Runs in VASP with HSE06+D3(BJ) are used to find the biaxial strain in the (001) plane at which the band gap of Sb2S3 (Pnma) comes to 1.550 eV, to within 0.010 eV. The structures used here were relaxed in advance at the r2SCAN+D3(BJ) level. Calculations are limited to 0, +1.5, +3 and +4.5 %.

The search begins at +1.5 %, which gives 1.810 eV. Too high. The direction is not yet known, so a second run is made at 0 %. It gives 1.831 eV. This went the wrong way, so +4.5 % is tried instead. It gives 1.554 eV. This lies close enough to the target of 1.550 eV, and the search stops after three runs.